### Searching among crystals that contain rhodium for a chosen volume per atom

Here we search 12 crystals that contain rhodium for a volume per atom of 18.823 Å³, allowing 0.300 Å³. The calculations use SevenNet-0 in SevenNet and treat one candidate at a time.

We already know the mean atomic mass of each crystal, and the table gives these values.

| candidate | structure | mean atomic mass (u) |
|---|---|---|
| CoRh | P4/mmm | 81 |
| RhRu | P4/nmm | 102 |
| Nb6CoRh | Pm-3 | 90 |
| CoNiRh | P3m1 | 74 |
| Al4AgRhRu2 | R-3m | 65 |
| TiNbAl5Cu2Rh5 | P4mm | 66 |
| Co2RhMo | P3m1 | 79 |
| NiRh | P4/mmm | 81 |
| RhRu5 | P-6m2 | 101 |
| CdRh2Ge2Pb | Cm | 112 |
| PtRhO4 | Cmmm | 60 |
| HfRhSb | half-Heusler | 134 |

The choice is guided by what earlier results show for crystals that contain rhodium. Within this group, a higher mean atomic mass mostly comes with a larger volume per atom.

Our starting candidate is Co2RhMo. Its volume per atom turns out to be 13.057 Å³. This is too low, so we turn to a crystal with a higher mean atomic mass: CdRh2Ge2Pb, whose mean atomic mass is 112 u. It gives 18.739 Å³. This crystal is the one we were looking for, so the search ends here.